There are 8 crystals of space group Imm2 that contain phosphorus to choose from. The target is a band gap of 1.204 eV, with a tolerance of 0.070 eV. The candidates are calculated one after another with optB88-vdW in CP2K 2026.2.

The mean atomic mass does not need to be calculated. The table lists it for every candidate.

```
candidate  mean atomic mass (u)
GaIn2P3                    65.4
In5As4P                    90.5
Nb2AsP                     72.9
Al2GaP3                    36.1
BaSrLi2P2                  50.1
Ga5As4P                    67.9
P3N5                       20.4
Al5As4P                    46.6
```

Among crystals of space group Imm2 that contain phosphorus, a higher mean atomic mass mostly goes with a smaller band gap. This is known from earlier results. It helps us choose the next candidate.

I started with Al5As4P. The calculation gives 1.701 eV. The last result is above the target. So I looked for a higher mean atomic mass. BaSrLi2P2 has a mean atomic mass of 50.1 u and gives 1.240 eV. This crystal meets the target. No further candidates need to be checked.